**Screening of crystals of space group R-3 for a chosen volume per atom**

Among 12 crystals of space group R-3, we search for one with a volume per atom of 15.68 Å³ within 0.30 Å³. Candidates are computed one by one using PBE+U in VASP 6.6.1. The table below lists the known mean atomic mass of every candidate.

```
candidate   mean atomic mass (u)
La2NiGeO6                  50.51
Li6CrCuF12                 19.26
Cr3CdO7                    34.58
Ba2NiB6O12                 28.10
Li8MnO6                    13.76
CrCuC2O6                   23.56
KCoAsO4                    33.85
CoSiO3                     27.00
RbCrSbO4                   46.17
BaMg2V2O8                  31.99
CrTl2I6O18                 55.93
BaCrB2O6                   30.69
```

Among crystals of space group R-3, a higher mean atomic mass has mostly gone with a larger volume per atom in earlier results. The choice of candidates follows this trend.

The calculation for CrCuC2O6 comes first and returns 9.94 Å³. Since the value is too low, RbCrSbO4 is tried next, having a higher mean atomic mass of 46.17 u. It yields 17.75 Å³. Next is KCoAsO4, whose mean atomic mass of 33.85 u is lower. Its result is 15.63 Å³. Matching the target of 15.68 Å³, this crystal is the one sought, found after three runs.